We look for the pressure that brings the band gap of Si (diamond) to 0.27 eV, with a tolerance of 0.03 eV, using PBE calculations in the unnamed code. The runs are restricted to -2, -1, 0, 0.9, 2.1, 4.5, 9, 15, 22.5 and 30 GPa, and no other settings can be used.

A first run at 0 GPa yields 0.61 eV. This is too high. With only one run it is not clear which way to go, so a second run is made at 0.9 GPa. It gives 0.60 eV. From a straight line through the two most recent points, the target lies near 30.60 GPa. At 30 GPa, the nearest available setting, the result is 0.15 eV. A linear estimate from the last two runs puts the target at about 22.24 GPa. The nearest setting we can use is 22.5 GPa, giving 0.25 eV. As this falls within the tolerance, we stop the search, having made four runs in total.